We search for the pressure that brings the lattice parameter b of TiNbMo2N4 (Cm) to 2.9581 Å, within 0.0007 Å, using MACE-MPA-0 calculations in MACE 0.3.16. Calculations are available only at 0, 1.5, 3 and 4.5 GPa.

A first run at 3 GPa gives 2.9531 Å.

As the value is too low and pressure usually shortens the lattice parameters, the next run uses 1.5 GPa. The result is 2.9577 Å. This lies within the tolerance, and the search is complete.